We want to find the share of Na replaced by Li at which NaCl (rock salt) has a lattice parameter a of 5.6932 Å, within 0.0300 Å. To find it, we use calculations with PET-OMat-S, carried out in UPET. Calculations are available only at the following settings: 0, 25, 50, 75 and 100 %.

At 75 %, the first calculation gives 5.3180 Å. Too low, then. One result alone does not show the direction, so the next run is at 100 %. The result is 5.1431 Å. A straight line through the last two runs reaches the target at about 21 %. The nearest available setting is 25 %, which gives 5.5895 Å. Taking the last two runs and joining them with a straight line, we expect the target at roughly 8 %. The closest available setting, 0 %, gives 5.6947 Å. That is close enough to 5.6932 Å, and the search stops after four runs.